## Searching crystals that contain arsenic for a target minimum direct gap

Which of 14 crystals that contain arsenic has a minimum direct gap of 1.743 eV, to within 0.100 eV? We calculate the minimum direct gap one candidate at a time with TASK in GPAW. Before these calculations, all structures had been relaxed with PBEsol.

We already know the mean atomic mass of all candidates. It is listed here.

\begin{tabular}{lr}
\hline
candidate & mean atomic mass (u) \\
\hline
Li3As (P6\_3/mmc) & 23.94 \\
SrGa2As2 (P2\_1/c) & 75.38 \\
GaInAs2 (P-4m2) & 83.60 \\
Cd2AsCl (R3m) & 83.80 \\
NaMgAs (P4/nmm) & 40.74 \\
CaBe2As2 (P-3m1) & 41.59 \\
Al3AsP2 (P3m1) & 36.30 \\
CaZn2As2 (P-3m1) & 64.14 \\
BAs (zinc blende) & 42.87 \\
NaMnAs (P4/nmm) & 50.95 \\
Ga4SbAsP2 (Cm) & 67.19 \\
Al2SbAs (P-4m2) & 62.66 \\
GaAs (wurtzite) & 72.32 \\
ZrCoAs (half-Heusler) & 75.03 \\
\hline
\end{tabular}

In earlier results for crystals that contain arsenic, a higher mean atomic mass usually came with a smaller minimum direct gap. The search makes use of this.

First we calculate GaAs and obtain 1.639 eV. The result is below the target. Next is Ga4SbAsP2, with a lower mean atomic mass of 67.19 u, which gives 1.024 eV. The rule of thumb fails for Ga4SbAsP2, whose result lies further from the target. So the mean atomic mass is only part of the story, and we go on. Since the value is too low, we move to Al2SbAs, which has a lower mean atomic mass (62.66 u). The result is 1.737 eV. So this is the crystal that matches the target of 1.743 eV, and the search ends.